## Screening films that contain tungsten by density of states near the Fermi level

Goal: a density of states near the Fermi level of 1.049 states/eV per atom, within 0.030 states/eV per atom, among 13 films that contain tungsten. Method: PBEsol in Quantum ESPRESSO 7.5, applied to one candidate after another. Earlier calculations give the mean nearest-neighbour distance of each candidate. The table lists these values.

```
candidate      crystal structure                     film  mean nearest-neighbour distance (Å)
NbWO4(010)                  Cmmm                   10.5 Å                                1.959
ReW2Mo4(0001)                  –  13 Å, Re at the surface                                2.603
WSiC2(11-20)                P3m1                    7.7 Å                                1.888
Ru2W4Mo3(001)                  –  14 Å, Ru at the surface                                2.631
Nb2W3(110)                  C2/m                   12.8 Å                                2.669
Ta2W(010)                   Fmmm                    6.9 Å                                2.735
WMoN2(100)                  Imm2                    7.1 Å                                2.108
WMo3N4(11-20)              P-6m2                    7.1 Å                                2.084
TaW2C3(11-20)              P-6m2                    5.9 Å                                2.081
WN(10-10)              NiAs type                    7.3 Å                                2.122
TaW2(001)                   Fmmm                   20.3 Å                                2.719
IrWO4(010)                  Cmmm                   13.4 Å                                1.956
HfCoW(110)                  Fmmm                    8.5 Å                                2.494
```

Earlier results on films that contain tungsten help here. Where the mean nearest-neighbour distance is larger, the density of states near the Fermi level is mostly higher. The next candidate is chosen on this basis.

We start with WSiC2(11-20). The result is 0.349 states/eV per atom. We are below the target. We pick a crystal with a larger mean nearest-neighbour distance. That is Ta2W(010), with 2.735 Å, and it gives 1.060 states/eV per atom. This is the crystal we wanted. No further candidates are needed.